**Finding the pressure that gives KBr (rock salt) a target volume per atom**

For KBr (rock salt), I searched for the pressure that brings the volume per atom to 33.69 Å³ ± 0.30 Å³. All runs used PBE+D3 in CP2K 2026.2. My runs are restricted to a fixed set of settings, namely 0, 1, 2 and 3 GPa.

Starting point: 0 GPa, result 37.82 Å³. So far the result is too high. It is known that pressure lowers the volume per atom. On that basis I continued with 2 GPa, which gave 33.64 Å³. The result lies within the tolerance of the target, so no further runs are needed. I estimate by interpolation that exactly 33.69 Å³ is reached at about 1.98 GPa.